## Finding the biaxial strain in the (001) plane that gives Ti8CN7 (Cmmm) the density we want

The question here is simple: which biaxial strain in the (001) plane gives Ti8CN7 (Cmmm) a density of 5.16 g/cm³, to within 0.02 g/cm³? We answer it step by step with PBE calculations in VASP 6.6.1. You cannot pick any setting you like, though. A run can be carried out at 0, +1, +2 and +3 % only.

Our first calculation is at +3 %. The result is 5.05 g/cm³. So far the value is too low. Since stretching a crystal usually lowers its density, the next setting to try is +2 %, which gives 5.13 g/cm³.

The last step went the right way but not far enough, so we go further, to 0 %. This gives 5.30 g/cm³. Since the target falls between the values at 0 % and +2 %, the next run is at +1 %, in between. This gives 5.21 g/cm³. The settings +1 % and +2 % are neighbours, and the target of 5.16 g/cm³ lies between their results, but neither result is within the tolerance. The closest is +2 %, with 5.13 g/cm³. A straight line between the two results would reach the target at about +1.6 %.